## Target Debye temperature within crystals that contain molybdenum

This search covers 10 crystals that contain molybdenum. It seeks a Debye temperature of 422 K (tolerance 9 K) and calculates it with PET-MAD-S 1.6 in UPET for one candidate at a time. The mean nearest-neighbour distance of each candidate, known from earlier calculations:

```
candidate   structure  mean nearest-neighbour distance (Å)
TaWMo2P4         Pmm2                                2.465
RuMoGe          P-6m2                                2.567
W3Mo5            P2/m                                2.736
WMoC             P3m1                                2.111
AlWMo2           Imm2                                2.653
WMoP3N             Cm                                2.047
Re2MoO9         P-3m1                                1.863
Zr3WMo2N6        P3m1                                2.232
NbWMo2        Heusler                                2.765
Li2MoGeSe6        R-3                                2.527
```

Guide for crystals that contain molybdenum, from earlier results: a larger mean nearest-neighbour distance mostly comes with a lower Debye temperature.

The search starts with WMoP3N, which gives 533 K. That is too high, so a crystal with a larger mean nearest-neighbour distance is next: TaWMo2P4, at 2.465 Å. It gives 480 K. Too high. Next comes AlWMo2, with a larger mean nearest-neighbour distance of 2.653 Å, giving 419 K. That matches the target of 422 K, so this is the crystal sought. The search ends after three runs.